**A step-by-step screen of crystals of space group R3m for a wanted band gap**

Our question is which of 15 crystals of space group R3m has a band gap of 3.73 eV, allowing a tolerance of 0.10 eV. We calculate the band gap with HSE06@PBE in GPAW, one candidate after another. The structures used here were not relaxed with the same method but had been relaxed beforehand with PBEsol.

Before calculating anything, we collect the known mean atomic mass of every candidate in a table.

| candidate | mean atomic mass (u) |
|---|---|
| ZnPbSeS | 95.90 |
| Al2Ga2SbAs3 | 67.49 |
| Li3NbTe3S | 66.07 |
| LiZn5O3F5 | 34.06 |
| KInPI | 77.95 |
| KGaTeS | 67.12 |
| CdZnS2 | 60.48 |
| HfGe2N4 | 54.25 |
| CsGeI3 | 117.25 |
| Cs2Tl2I3Cl3 | 116.16 |
| BaSrAsI | 106.69 |
| KNbO3 | 36.00 |
| BaSrIN | 91.46 |
| Na2Li2TeSe | 44.41 |
| AgAuCl2 | 93.94 |

To choose among the candidates, we rely on earlier results for crystals of space group R3m. In those, a higher mean atomic mass has mostly been accompanied by a smaller band gap.

1. Our first choice is KInPI. Its band gap turns out to be 1.82 eV.
2. That falls short of the target, so we move to a lower mean atomic mass and calculate LiZn5O3F5 (34.06 u). The result is 3.78 eV.

So this is the crystal we were looking for, with a result close enough to 3.73 eV. The search took two runs.